The question here is at which share of Sc replaced by In the Debye temperature of ScN (rock salt) reaches 664.30 K, within 20.00 K. Calculations with PBEsol in VASP answer it. Keep in mind that we can only run the calculations at 0, 25, 50, 75 and 100 %, so the answer has to be one of those settings.

I started at 75 %, which gives 544.49 K. That is too low, and one run alone does not tell which way to go, so the second run is at 25 %. It gives 735.38 K. If the value changed linearly, the target would be reached near 44 %. So the next run is at 50 %, the nearest setting available, giving 621.45 K. No setting hits the target. The results for 25 % and 50 %, which are neighbours in the range, bracket 664.30 K, but neither is within the tolerance. The closer of the two is 50 %, at 621.45 K. A straight line between them reaches 664.30 K at about 41 %.